Out of 11 crystals that contain oxygen, we look for one with a refractive index of 1.97, within 0.03, and compute the refractive index one candidate at a time with LDA in the unnamed code. The table below collects the band gap of each candidate, as earlier calculations give it.

```
candidate,band gap (eV)
GaAgO2 (P6_3/mmc),0.85
HfGeO4 (F-43m),4.54
SiGeO4 (Cmmm),3.41
HfTiO4 (P4/mmm),1.34
ZrHfO4 (P4/mmm),3.30
SrBiAsO6 (P312),1.78
TiO2 (P3_121),3.49
YVO4 (I4_1/a),2.79
ZrO2 (I4_1/amd),3.91
CaO (rock salt),3.45
Na3ClO (Pm-3m),2.19
```

We lean on a trend from earlier results. In crystals that contain oxygen, the ones with a larger band gap mostly show a lower refractive index, and that tells us where to look.

We try GaAgO2 first and find 2.52.

Since we're above the target, we try YVO4, with its larger band gap of 2.79 eV. It gives 2.27.

That lands too high. We choose TiO2, which has a larger band gap of 3.49 eV, and get 1.92.

If we draw a straight line through the last two points, the target sits near a band gap of 3.39 eV. The closest remaining candidate is SiGeO4, at 3.41 eV, and it gives 1.96.

This crystal fits 1.97, and the search ends here after four runs.